## Which of the crystals that contain germanium has the wanted minimum direct gap

Which crystal, of 14 crystals that contain germanium, reaches a minimum direct gap of 2.309 eV, within 0.200 eV? Candidates are calculated singly with rSCAN in VASP. Before these calculations, each structure was relaxed with PBEsol.

Known mean atomic mass of the candidates:

| candidate | structure | mean atomic mass (u) |
|---|---|---|
| GePbTeS | R3m | 109.9 |
| GeO2 | rutile | 34.9 |
| Si7Ge | Amm2 | 33.7 |
| Ru2SiGe | P2_1 | 75.7 |
| Cs2GeI3Cl3 | R3m | 91.7 |
| Ge2SnTe2Se | P3m1 | 99.7 |
| SiGeO4 | P-42_1m | 27.5 |
| Si2GeSn | R3m | 61.9 |
| SiGeO4 | C2 | 27.5 |
| Si2GeO6 | C222 | 25.0 |
| Hf2SiGeO8 | Pmmm | 48.8 |
| TiGe3O8 | P-43m | 32.8 |
| Si6GeSn | Pm | 45.0 |
| Si2GeO6 | C2 | 25.0 |

Earlier results for crystals that contain germanium show that those with a higher mean atomic mass mostly have a smaller minimum direct gap. This guides the choice of candidate. For Ru2SiGe, the first candidate, the minimum direct gap comes out as 0.363 eV. The last result is too low. A lower mean atomic mass points to Hf2SiGeO8 (48.8 u), which gives 2.239 eV. This crystal meets the target of 2.309 eV, and the search ends after two runs.